**Determination of the biaxial strain in the (100) plane yielding a specified band gap for Ga8Se5S3 (Cm)**

For Ga8Se5S3 (Cm), the biaxial strain in the (100) plane that brings the band gap to 2.03 eV within 0.02 eV was sought through calculations with r2SCAN+D3(BJ) in GPAW 26.7.0. Calculations can be performed only at the following settings: -3.6, -2.4, -1.2 and 0 %.

The calculation at -1.2 %, the first of the series, gave 1.79 eV.

As the value was too low and the direction of change was not yet known, a second run was made at 0 %. It gave 1.67 eV.

A linear estimate from the last two runs places the target near -3.6 %. The run was made at -3.6 %, the closest setting available, and gave 2.03 eV.

This lies within the tolerance, and the search was ended after three runs.